Calculations with PET-OMat-S in UPET 0.3.1 are used to determine the biaxial strain in the (0001) plane at which the in-plane stress of Nb4VN5 (P-6m2) equals -9.94 GPa, within a tolerance of 2.00 GPa. Each run must use one of the following settings: -2, -1, +1 and +2 %.

The run at -2 % serves as a starting point and gives -14.74 GPa. Because the current value is too low and more stretching needs more tensile stress, the setting is moved accordingly. The run at -1 % gives -7.06 GPa. The settings -2 % and -1 % are neighbours, and the target of -9.94 GPa lies between their results, but neither result is within the tolerance. The closer of the two is -1 %, with -7.06 GPa. A straight line between the two results reaches the target at about -1.4 %.